Target: a volume per atom of 12.434 Å³ for Mn3Al6NiCu2 (P2/m), tolerance 0.030 Å³. Variable: pressure. Calculations: SevenNet-0 in SevenNet 0.13.0. Runs are available only at the following settings: 0, 1.5, 3, 4.5 and 6 GPa.

The search starts at 0 GPa, which gives 12.923 Å³.

Value so far: too high. Known behaviour: pressure lowers the volume per atom. Next setting: 1.5 GPa, result 12.740 Å³.

From a straight line through the two latest results, the target falls at roughly 4.0 GPa. The closest available setting is 4.5 GPa. It yields 12.423 Å³.

The result meets the target of 12.434 Å³ within tolerance. The search ends after three runs.

Runs described above, in the order in which they were made:

| pressure (GPa) | volume per atom (Å³) |
|---|---|
| 0 | 12.923 |
| 1.5 | 12.740 |
| 4.5 | 12.423 |